### Finding the biaxial strain in the (0001) plane that gives Sc2P3H3O9 (P6_3/m) a target volume per atom

This entry searches for the biaxial strain in the (0001) plane at which Sc2P3H3O9 (P6_3/m) has a volume per atom of 14.9 Å³, within 0.1 Å³. All runs use PBE in the unnamed plane-wave code. Runs are available only at -1.5, -0.75, 0, +0.75 and +1.5 %.

Starting at 0 % gives 14.5 Å³. The value so far is too low. Since stretching a crystal usually gives it more volume, the next setting is +0.75 %. It gives 14.7 Å³. A straight line through the two latest runs meets the target at about +1.50 %. At +1.5 %, the nearest setting, the run gives 14.9 Å³. 14.9 Å³ at +1.5 % is close enough to 14.9 Å³. The search ends after three runs.

Runs, in the order made:

| strain (%) | volume per atom (Å³) |
|---|---|
| 0 | 14.5 |
| 0.75 | 14.7 |
| 1.5 | 14.9 |